Target: minimum direct gap of BiSbSe3 (single layer) equal to 0.966 eV ± 0.010 eV, varying the biaxial strain in its plane. Method: PBE, run in GPAW 26.7.0. The set of permitted settings is restricted to 0, +1.2, +2.4 and +4.8 %.

A first calculation at 0 % returns 1.062 eV. An extreme setting was used first and gave a value above the target. The search is thus confined to the settings on the opposite side, of which +2.4 % is taken next. It yields 0.970 eV. The tolerance is met, and no further runs are needed. The search took two runs.